## Which pressure gives the wanted volume per atom for SiO2 (rutile)

This search looks for the pressure that gives SiO2 (rutile) a volume per atom of 7.400 Å³. The tolerance is 0.006 Å³. Each run uses non-SCC DFTB in DFTB+ 25.1. The search is limited to 0, 2.5, 5 and 7.5 GPa. Runs cannot be made at any other setting.

A first calculation at 0 GPa gives 7.480 Å³.

The value so far is too high. It is known that pressure lowers the volume per atom. The next setting is therefore 2.5 GPa. It gives 7.438 Å³.

A linear estimate from the last two runs points to about 4.8 GPa. The closest setting that can be used is 5 GPa. The result there is 7.398 Å³.

The result meets the target of 7.400 Å³ within the tolerance. The search stops after three runs.